# Share of Si replaced by Ge needed for PdSi (Pnma) to reach a target lattice parameter b

At which share of Si replaced by Ge does the lattice parameter b of PdSi (Pnma) come to 3.477 Å, within 0.006 Å? PBEsol calculations in the unnamed plane-wave code were used to find out. No runs could be made outside the settings 0, 25, 50, 75 and 100 %.

The starting point was 100 %. The result was 3.568 Å. Since the first run was already at the limit of the range and gave too high a value, the remaining settings all lay in one direction. 75 % was selected next. Result: 3.526 Å. A linear estimate from the last two results put the target at about 46 %. The run was made at 50 %, the closest setting, and gave 3.517 Å. Moving further in the same direction, a run at 25 % yielded 3.476 Å. This was within the tolerance, and the search ended after four runs. By interpolating between the runs, 3.477 Å itself corresponded to roughly 25.6 %.